Our task concerns BaMnSbF (P4/nmm). We look for the pressure at which its maximum atomic spin moment is 4.08 μB, within 0.01 μB. The calculations use r2SCAN and run in VASP. Only the following settings can be chosen for a run: 0, 2, 4 and 8 GPa.

Our starting point is 8 GPa. There the calculation gives 4.01 μB.

A result that is too low at the outermost setting leaves only one direction open. The subsequent run therefore used 4 GPa, for which the value was 4.08 μB.

That is what we wanted. The target of 4.08 μB is reached within the tolerance, and the search ends after two runs.